The search covers 14 crystals that contain calcium. Its aim is a formation energy of -2.19 eV/atom, within 0.10 eV/atom. Each step is one calculation with SevenNet-0 in SevenNet.

The volume per atom of every candidate is known from earlier calculations. It is listed below.

| candidate | structure | volume per atom (Å³) |
|---|---|---|
| Ca2SbPS6 | Fm-3m | 22.899 |
| BaCaLiMgZn2 | Pm | 26.503 |
| Ca2In2O5 | Ima2 | 14.642 |
| CaZrAl2O6 | Imm2 | 10.223 |
| Sr2CaO3 | P-3m1 | 16.455 |
| Ca2LuTaO6 | P4/mmm | 13.985 |
| Ca2ZrHfO6 | I4/m | 13.393 |
| CaTiSnPbO6 | F-43m | 12.962 |
| CaCu2Se2 | P-3m1 | 19.937 |
| CaMgAsBr | Pmm2 | 32.868 |
| SrCaZrRuO6 | Pmmm | 13.508 |
| CaNb2Sn3O9 | P-3m1 | 15.650 |
| Ca2Sc2O5 | Ima2 | 13.973 |
| CaGe2 | R-3m | 24.092 |

Among crystals that contain calcium, a larger volume per atom mostly goes with a higher formation energy. This rule comes from earlier results. It is used to pick the next candidate.

The search starts with SrCaZrRuO6. The result is -2.43 eV/atom.

This is below the target. The next candidate should have a larger volume per atom. The choice is Ca2In2O5 (14.642 Å³), which gives -2.17 eV/atom.

This is the crystal sought. The search stops after two runs.